**Screening of crystals that contain tungsten for density of states near the Fermi level**

Among 11 crystals that contain tungsten, a crystal is sought whose density of states near the Fermi level equals 0.55 states/eV per atom, within 0.03 states/eV per atom. Each candidate is calculated in turn with BLYP in SIESTA 5.4.2. The calculations start from structures previously relaxed with PBE.

The mean atomic mass is already known for every candidate and is listed below.

```
candidate,mean atomic mass (u)
Ta2W2Mo (I4mm),165.11
WMoSi2Ge2 (C2/m),80.20
NbW (Cmmm),138.37
Ta5W3 (Im-3m),182.03
IrWO4 (Cmmm),73.34
W3Mo5 (Im-3m),128.91
VWO4 (Cmmm),49.80
TaWSi4 (C2/m),79.52
NbWCN (P3m1),75.69
WMo3N4 (P2/m),65.96
CoWGe (P-62m),105.13
```

Earlier results for crystals that contain tungsten show that those with a higher mean atomic mass mostly have a higher density of states near the Fermi level, and this guides the choice.

1. The first candidate is WMo3N4, with a calculated density of states near the Fermi level of 0.45 states/eV per atom.
2. Too low a result leads to WMoSi2Ge2, a candidate with a higher mean atomic mass (80.20 u). The calculation gives 0.18 states/eV per atom.
3. Contrary to the rule of thumb, WMoSi2Ge2 gives a value further from the target, which shows that the mean atomic mass is not the only factor. Further candidates are calculated. A higher mean atomic mass is needed after this low result, and W3Mo5, at 128.91 u, is calculated next, giving 0.57 states/eV per atom.

This crystal is therefore the one sought, and the search ends.